The aim is a lattice parameter b of 6.496 Å (tolerance 0.007 Å) for Hf4N3 (I4/mmm), to be reached by adjusting the share of N replaced by C. All runs are carried out with UPET at the PET-OMat-S level. Only the settings 0, 33.3, 66.7, 83.3 and 100 % can be used for runs.

A first calculation is made at 83.3 %, with the result 6.529 Å. Too high a value is obtained, and with one run alone the direction cannot be judged. A second run at 100 % gives 6.553 Å. From a straight line through the two latest points, the target is expected at about 60 %. A run at 66.7 %, the nearest possible setting, gives 6.499 Å. With this result inside the tolerance, the search is complete after three runs.